Adjusting strain along [001] under uniaxial stress to reach a target minimum direct gap in SiGeO4 (Cmmm)

Calculations at the PBEsol level in Quantum ESPRESSO are used here to find at which strain along [001] under uniaxial stress the minimum direct gap of SiGeO4 (Cmmm) equals 3.16 eV, within 0.02 eV. We can run the calculations at -2, -1, 0, +1 and +2 %, and at no other settings.

Starting at 0 %, the calculation gives 3.06 eV.

As the value is below the target and the direction is not yet known, a run at -1 % follows. The result is 3.16 eV.

Here the result falls within the tolerance around the target 3.16 eV, and the search ends.